With PET-OMAD-S in UPET 0.3.1, the linear thermal expansion coefficient at 300 K of 11 crystals of space group R-3m is calculated in turn to find one within 0.70 ×10⁻⁶/K of 12.43 ×10⁻⁶/K.

The table lists the shear modulus of each candidate from earlier calculations.

| candidate | shear modulus (GPa) |
|---|---|
| CdPb3S4 | 23.52 |
| Sr2IN | 26.35 |
| Ca2AsI | 19.46 |
| Nb2VB6 | 197.29 |
| ScGaN2 | 97.49 |
| LuTlS2 | 18.29 |
| Sc2ZrB6 | 191.22 |
| RbLuS2 | 22.82 |
| AgInTe2 | 20.31 |
| NiCu | 75.84 |
| NaHF2 | 11.34 |

For crystals of space group R-3m, earlier results link a higher shear modulus to lower values of linear thermal expansion coefficient at 300 K in most cases, which guides the choice of candidate. The first result, for Nb2VB6, is 6.07 ×10⁻⁶/K. That is too low, so a crystal with a lower shear modulus comes next: Sc2ZrB6, with 191.22 GPa. It gives 5.48 ×10⁻⁶/K. Moving to Sc2ZrB6 took the result away from the target, so the shear modulus is only a rough guide. The search goes on. Since the value is too low, ScGaN2 is chosen next for its lower shear modulus of 97.49 GPa. It yields 9.10 ×10⁻⁶/K. Too low. Moving to a lower shear modulus, the next candidate is NiCu (75.84 GPa), which yields 12.86 ×10⁻⁶/K. The search therefore ends here with the crystal sought.